Screening crystals that contain nitrogen for a target minimum direct gap

Worked exercise: from a list of 14 crystals that contain nitrogen, identify one with a minimum direct gap of 2.143 eV, give or take 0.100 eV. The calculations use HSE06@PBE in GPAW and are done one by one. All geometries were taken from earlier relaxations with PBEsol.

For every candidate the mean atomic mass is known beforehand, as listed here.

```
candidate   structure  mean atomic mass (u)
MgAl2GeN4         I-4                  25.9
Ge3Sn3N8         Imm2                  49.0
Si2GeN4            P1                  26.4
YAl5N6           P3m1                  25.7
Mg4PNCl2        I-4m2                  26.6
ZnAl2GeN4          Pm                  31.0
Al2GaBN4         P3m1                  23.8
Al7BN8             Pm                  19.5
Si2Ge3SnN8         C2                  36.1
InB2N3           P3m1                  29.7
ZnAl2SnN4          Pm                  36.8
AlGa2P2N           Cm                  40.4
BaSi6N8          Imm2                  27.9
Ca2NCl          P-3m1                  32.4
```

We are guided by earlier results for crystals that contain nitrogen: within this group, a higher mean atomic mass mostly goes with a smaller minimum direct gap.

The first candidate is MgAl2GeN4, whose minimum direct gap comes out at 4.385 eV.

Since the value is too high, we choose ZnAl2SnN4, with a higher mean atomic mass of 36.8 u, and obtain 2.190 eV.

This crystal is therefore the one we wanted, found after two runs.